### Adjusting strain along [110] under uniaxial stress to reach a set uniaxial stress in CdTe (zinc blende)

The question was which strain along [110] under uniaxial stress gave CdTe (zinc blende) a uniaxial stress of -0.66 GPa, within 0.06 GPa. It was answered with calculations using r2SCAN in the unnamed code. The workflow allowed runs at -1.6, -0.8, +0.8 and +1.6 % and at no other settings.

Starting at +1.6 %, the calculated value was 0.62 GPa. Because more stretching needs more tensile stress, a result that was too high indicated which side to search next. The workflow ran +0.8 % and obtained 0.31 GPa. A straight line through the last two runs reached the target at about -1.70 %. The nearest setting available was -1.6 %, which gave -0.65 GPa. This met the target: at -1.6 % the value was -0.65 GPa, after three runs in total.